Which of the crystals that contain niobium has the wanted mean nearest-neighbour distance?

The task is to find which of 11 crystals that contain niobium has a mean nearest-neighbour distance of 1.98 Å, within 0.03 Å. For this, the mean nearest-neighbour distance of one candidate after another is calculated with PW91, using SIESTA 5.4.2. The following table lists the mean atomic mass of each candidate, which is already known.

\begin{tabular}{lrr}
\hline
candidate & structure & mean atomic mass (u) \\
\hline
NbMoN2 & P-6m2 & 54.22 \\
TiNbCN & R3m & 41.70 \\
ZrNbN2 & P-6m2 & 53.04 \\
Ta2NbWSe8 & P2/m & 105.87 \\
TaNbAg2O6 & R3 & 58.56 \\
KNbO3 & R3m & 36.00 \\
Nb3Sn & Pm-3n & 99.36 \\
NbW & CsCl type & 138.37 \\
NaScNb2O6 & P4/mmm & 34.98 \\
TiNbO4 & Cmmm & 34.13 \\
NbMoN2 & R-3m & 54.22 \\
\hline
\end{tabular}

From earlier results it is known that, for crystals that contain niobium, the mean nearest-neighbour distance is mostly larger when the mean atomic mass is higher. This rule, which is limited to crystals that contain niobium, is followed here.

To begin with, the mean nearest-neighbour distance of ZrNbN2 is calculated. It is 2.24 Å.

This result is too high, so a crystal with a lower mean atomic mass is chosen next: TiNbO4, whose mean atomic mass is 34.13 u. It gives 2.00 Å.

This result lies within the tolerance, and the search among the crystals is stopped here after two runs.